For GeSnTeS (P4/mmm), which pressure brings the volume per atom to 23.956 Å³? We accept a result within 0.100 Å³. Calculations are done with r2SCAN, using VASP. Runs are possible only at 0, 2, 4 and 6 GPa.

First run: 2 GPa. Result: 25.413 Å³. The value so far is too high. Since pressure lowers the volume per atom, the next setting is 4 GPa. It gives 24.645 Å³. The last two runs define a straight line. It meets the target at roughly 5.8 GPa. At 6 GPa, the nearest setting, we get 23.979 Å³. That is close enough to 23.956 Å³. We stop here.